We sought the shear strain between [100] and [001] at which the minimum direct gap of Al2Ga3Sb4As (Imm2) reached 0.79 eV to within 0.02 eV, using r2SCAN calculations in VASP 6.6.1. The geometries used here came from an earlier relaxation with PBEsol. The search was limited to the settings for which runs were possible, namely 0, +2.25, +4.5 and +6.75 %.

We started at +6.75 %, which gave 0.54 eV. With the first run at one end of the range and its value too low, the remaining settings all lay on one side. We ran +4.5 % next and obtained 0.64 eV. The previous step fell short, so +2.25 %, further along, came next. It gave 0.74 eV. Moving further in the same direction, we ran at 0 % and obtained 0.83 eV. The target of 0.79 eV fell between the results of two adjacent settings, 0 % and +2.25 %. Neither was within the tolerance, so the search found no setting. The closest result, 0.83 eV, came from 0 %. A linear estimate placed the target near +1.0 %.